At which pressure does the volume per atom of MoP (WC type) reach 14.05 Å³, within 0.04 Å³? We answer this with r2SCAN calculations in the unnamed plane-wave code. The choice is limited to 0, 4, 8 and 16 GPa. A run at a setting in between is not possible.

The first run, at 8 GPa, gives 13.95 Å³. So far the result is too low. Because pressure lowers the volume per atom, the next setting is 4 GPa. It gives 14.17 Å³. We end with the pair 4 GPa and 8 GPa. They are neighbours, and their results lie on either side of 14.05 Å³. Neither is within the tolerance. The closer one is 8 GPa, at 13.95 Å³. Along a straight line between the two results, the target would be reached at about 6.2 GPa.